We search 11 crystals of three elements for a maximum zone-centre phonon frequency without LO shift of 769.5 cm⁻¹ within 20.0 cm⁻¹, calculating each candidate separately with vdW-DF-C09 in SIESTA. Earlier calculations give the volume per atom of each candidate, listed below.

```
candidate                  volume per atom (Å³)
MgCdAg2 (Heusler)                         18.03
AlGa2P3 (Imm2)                            20.76
BaSnO2 (P4/nmm)                           19.09
LuGaO3 (cubic perovskite)                 10.89
Ta2RuRe (Heusler)                         15.80
LiFeN (P6_3mc)                            10.46
MgSc3O (Pm-3m)                            17.65
Si2CO6 (C2)                                9.93
WMo3S8 (Pmm2)                             17.34
Na4AsBr (I4/mmm)                          28.10
KCdCl3 (cubic perovskite)                 27.64
```

Earlier results for crystals of three elements show that those with a larger volume per atom mostly have a lower maximum zone-centre phonon frequency without LO shift. This guides the choice among the candidates.

The search begins with Na4AsBr, which gives 228.7 cm⁻¹. To raise the value, the next candidate is Ta2RuRe, with a smaller volume per atom of 15.80 Å³. It gives 193.2 cm⁻¹. Against the rule of thumb, Ta2RuRe lands further from the target. The volume per atom alone does not decide the outcome. Since the value is too low, we move to a smaller volume per atom and calculate Si2CO6 (9.93 Å³), which yields 1135.1 cm⁻¹. A linear estimate from the last two results places the target near a volume per atom of 12.21 Å³. The closest remaining candidate is LuGaO3, at 10.89 Å³, which yields 758.4 cm⁻¹. This is the crystal the search looks for, so the search stops.